Aim: find the pressure at which Al4C3 (R-3m) has a lattice parameter a of 3.251 Å, within 0.004 Å. Method: r2SCAN, run in VASP. The choice is restricted to 0, 4, 8, 12 and 16 GPa.

At 0 GPa, the first calculation gives 3.334 Å. So far the result is too high. It is known that pressure usually shortens the lattice parameters. The search therefore moves to 4 GPa, which gives 3.310 Å. On a linear estimate the target lies at about 13.8 GPa. The nearest setting that can be used is 12 GPa. It gives 3.268 Å. Drawing a straight line through the last two results puts the target near 15.2 GPa. At 16 GPa, the nearest available, the value is 3.249 Å. This is close enough, and the search ends.